# Searching among crystals of space group Pm that contain nitrogen for a crystal with a target band gap

Target: a band gap of 1.01 eV, within 0.10 eV, among 14 crystals of space group Pm that contain nitrogen. Method: PBE in Quantum ESPRESSO 7.5, one candidate per run. The structures used here had been relaxed beforehand with a different method, PBEsol.

For every candidate, the mean atomic mass is known in advance:

| candidate | mean atomic mass (u) |
|---|---|
| GaInAsN | 68.37 |
| Hf2TaCN2 | 96.33 |
| SiGe5N8 | 35.95 |
| Si3Ge3N8 | 29.59 |
| GaAs2N3 | 43.60 |
| YAlN2 | 35.98 |
| GaIn2N3 | 56.90 |
| Sc2GaN3 | 33.61 |
| YSc4In3N8 | 45.33 |
| ScGa2InN4 | 44.41 |
| La8Te3Se3N4 | 99.28 |
| YSc4AlIn2N8 | 39.84 |
| Ga3InAs2N2 | 62.73 |
| ZrHf2CN2 | 81.37 |

Among crystals of space group Pm that contain nitrogen, a higher mean atomic mass has mostly gone together with a smaller band gap in earlier results. The search uses this as a guide.

We start with GaAs2N3. Its band gap comes out as 0.00 eV. The value is too low. We move to a lower mean atomic mass and take Si3Ge3N8 (29.59 u), which gives 3.34 eV. Joining the last two results by a straight line gives a mean atomic mass of roughly 39.36 u for the target. The nearest candidate left is YSc4AlIn2N8 (39.84 u), and it gives 0.93 eV. This value satisfies the tolerance, and the search among the crystals stops with this one.